Density of FeN (zinc blende) as a function of biaxial strain in the (001) plane

The aim was to find the biaxial strain in the (001) plane at which the density of FeN (zinc blende) reached 6.25 g/cm³, within 0.01 g/cm³. This was answered with r2SCAN calculations in VASP. Runs were possible only at the following settings: -2.4, -1.2, 0, +1.2 and +2.4 %.

The run at 0 % came first and gave 6.23 g/cm³.

The value so far was too low. Since stretching a crystal usually lowers its density, the next run used -2.4 %, which gave 6.32 g/cm³.

Since the target fell between the runs at -2.4 % and 0 %, -1.2 % was tried next and gave 6.28 g/cm³.

The search stopped here with no setting inside the tolerance. The target, 6.25 g/cm³, lay between the results of the adjacent settings -1.2 % and 0 %, and neither was within the tolerance. Of the two, 0 % was closer, with 6.23 g/cm³. A straight line between the results met the target at about -0.5 %.